Which of 10 crystals that contain silicon has a minimum direct gap of 6.1 eV, within a tolerance of 0.2 eV? To answer this, the minimum direct gap is computed for each candidate in turn with optB88-vdW in SIESTA. Prior to these calculations, the structures were relaxed with PBE. For all candidates, the mean atomic mass is available beforehand and appears in the table that follows.

```
candidate	structure	mean atomic mass (u)
ZrSiN2O	Cc	32.7
Si3Ge2SnN8	Pm	32.9
Al2SiO5	P-1	20.3
SiO2	I-4	20.0
Si2SnC3	P3m1	35.2
Si11Ge	Cm	31.8
HfSi5C6	P3m1	32.6
SiO2	Ima2	20.0
SiGeO4	Cmmm	27.5
SiO2	P3_121	20.0
```

Earlier results for crystals that contain silicon show that those with a higher mean atomic mass mostly have a smaller minimum direct gap, and this tendency guides the choice of candidates.

1. Starting with Si11Ge, the calculated minimum direct gap amounts to 1.1 eV.
2. The value lies below the target. The next candidate is therefore SiO2 (I-4), with a lower mean atomic mass of 20.0 u, and its calculation yields 6.2 eV.

The result matches the target of 6.1 eV, so this crystal is the one sought, found after two runs.